For ZnCdSe2 (P3m1), we seek the thickness of a film with (11-20) faces that yields a minimum direct gap of 1.808 eV to within 0.020 eV, by means of PBE calculations in GPAW. The calculations employ structures relaxed in advance with r2SCAN. Runs are available exclusively at 6.2, 8.2, 10.3 and 12.4 Å, and no intermediate settings were examined.

Starting at 10.3 Å, we obtain 1.607 eV. The value is too low. Since one run alone does not show which way to proceed, a further run is made at 12.4 Å, which yields 1.487 eV. The direction of the last step was incorrect. Reversing to 8.2 Å gives 1.817 eV. The target is reproduced within the tolerance, and the search terminates at this point.